Biaxial strain in the (010) plane needed to reach a target density in TiNbW2O8 (P2/m)

We look for the biaxial strain in the (010) plane at which the density of TiNbW2O8 (P2/m) equals 7.79 g/cm³, allowing a tolerance of 0.01 g/cm³. The answer comes from calculations with PBEsol in VASP. Keep in mind that runs exist only for 0, +1, +2 and +3 %, so the answer must be one of these settings.

The first run, at 0 %, gives 7.97 g/cm³.

Because stretching a crystal usually lowers its density, a result that is too high tells us which side to search on. The next run uses +2 % and gives 7.78 g/cm³. That result is close enough to the target of 7.79 g/cm³, and no further runs are needed.